### Finding the pressure that gives NiSe (NiAs type) a chosen mean nearest-neighbour distance

For NiSe (NiAs type) I look for the pressure at which the mean nearest-neighbour distance comes to 2.464 Å, within 0.002 Å, using PET-OMat-S calculations in UPET 0.3.1. Keep in mind that the only settings I am able to compute are 0, 2.5, 5 and 7.5 GPa.

Starting at 0 GPa, I find 2.500 Å. The value so far is too high. Since pressure usually brings the atoms closer together, I move to 5 GPa, which gives 2.465 Å. That meets the target 2.464 Å within the tolerance, and I stop.